For ZnS (wurtzite), we search for the strain along [0001] under uniaxial stress that yields a maximum zone-centre phonon frequency without LO shift of 337.5 cm⁻¹ within 0.5 cm⁻¹, running PBEsol calculations in Quantum ESPRESSO 7.5. We restrict the runs to -1, -0.5, 0, +0.5 and +1 %, and no intermediate settings are computed.

We begin at -0.5 % and obtain 341.6 cm⁻¹.

The value lies above the target. One run alone does not reveal the direction, so we try -1 % next and obtain 344.0 cm⁻¹.

A straight line through the last two runs reaches the target at about +0.35 %. The nearest available setting is +0.5 %, and it gives 336.4 cm⁻¹.

The target lies between the results at -0.5 % and +0.5 %, so the next run is at 0 %, between them. It gives 339.0 cm⁻¹.

No available setting meets the target. The target of 337.5 cm⁻¹ lies between the results for 0 % and +0.5 %, which are neighbours, and +0.5 % comes closest with 336.4 cm⁻¹. Linear interpolation between them places the target near +0.29 %.